Among 14 crystals that contain vanadium, we seek one with a Debye temperature of 736.75 K, allowing a deviation of 20.00 K. Each candidate is calculated separately with PET-OMat-S, using UPET. Values of the mean nearest-neighbour distance for all candidates, taken from earlier calculations, appear in the following table.

```
candidate,mean nearest-neighbour distance (Å)
V8Pt (I4/mmm),2.5614
TaVC2 (I4_1/amd),2.1477
Zr7V (P-6m2),3.0484
VGeO4 (Cmmm),1.9230
Hf2TiVN4 (I4/mmm),2.1853
Hf2NbVN4 (Cm),2.1367
TiVMnFe (P4mm),2.5028
VSi3C4 (P3m1),1.9018
V2GaC (R3m),2.1925
VMoSi2Ge2 (F222),2.5397
Ti2VPt (Heusler),2.7017
V2Co4Si3Ge (Amm2),2.3159
Zr2Ti2VN5 (Imm2),2.1565
Nb3VO8 (Cmmm),2.0325
```

Earlier results for crystals that contain vanadium show that those with a larger mean nearest-neighbour distance mostly have a lower Debye temperature, and this guided the choice of candidates.

1. The search begins with Hf2NbVN4, and the calculation gives 520.42 K.
2. The value falls short, so VSi3C4 is calculated next, as its mean nearest-neighbour distance of 1.9018 Å is smaller. This gives 862.89 K.
3. A linear estimate from the last two results suggests a mean nearest-neighbour distance of about 1.9883 Å. Among the crystals not yet calculated, Nb3VO8 is the closest, at 2.0325 Å, and its result is 565.15 K.
4. From a straight line through the previous two points, the target should correspond to a mean nearest-neighbour distance of about 1.9572 Å. The candidate nearest to this is VGeO4, with 1.9230 Å, which gives 734.67 K.

With this the search ended, since this crystal meets the target of 736.75 K, after four runs in total.